The aim is to find the biaxial strain in the (010) plane at which the effective hole mass of VReMo2S8 (Imm2) reaches 1.012 mₑ, to within 0.010 mₑ. Calculations with r2SCAN+D3(BJ) in VASP 6.6.1 are used for this. Calculations are restricted to -2.4, -1.2, 0 and +1.2 %, with no values in between.

At 0 %, the first result is 0.833 mₑ.

The value is too low. With only one run the direction is unknown, so a second run follows at -1.2 %, giving 0.913 mₑ.

The straight line through the two most recent runs meets the target at about -2.7 %. At -2.4 %, the nearest setting, the result is 1.008 mₑ.

This is within the tolerance, so the search ends.